This section looks for a crystal among 14 crystals that contain cadmium whose band gap is 1.168 eV, within 0.050 eV. Candidates are calculated one after another with PBEsol in FLEUR MaX-R8.1. The geometries come from an earlier relaxation with LDA.

Already available for all candidates is the mean atomic mass, given in this table.

```
candidate   structure  mean atomic mass (u)
Mg4CdHgO6        P2/m                  42.2
CdSe         wurtzite                  95.7
ZnCd3Pt3Sn       Pmm2                 138.3
Mg2ZnCdO4        P3m1                  36.3
RbLuCd6          C2/m                 116.9
ZnCdTeSe          R3m                  96.1
Cd2TeSe          P3m1                 107.8
ZnCd3Te4        P-43m                 114.1
Zn3CdTe4        P-43m                 102.4
Na2MgCd      P6_3/mmc                  45.7
Cd2SeS         Pmn2_1                  84.0
Mg4ZnCdO6        P2/m                  30.9
CdTe        rock salt                 120.0
CdSnO3            R-3                  55.8
```

Guided by earlier results for crystals that contain cadmium, the search assumes that a higher mean atomic mass mostly means a smaller band gap.

The search begins with Mg4ZnCdO6, which gives 2.631 eV. The result exceeds the target. Moving to a higher mean atomic mass, the next candidate is ZnCdTeSe (96.1 u), which gives 0.000 eV. Following a straight line through the previous two results, a mean atomic mass of about 67.2 u should hit the target. The candidate nearest to that is CdSnO3 (55.8 u), giving 1.198 eV. This is the crystal that was looked for, so the search ends here.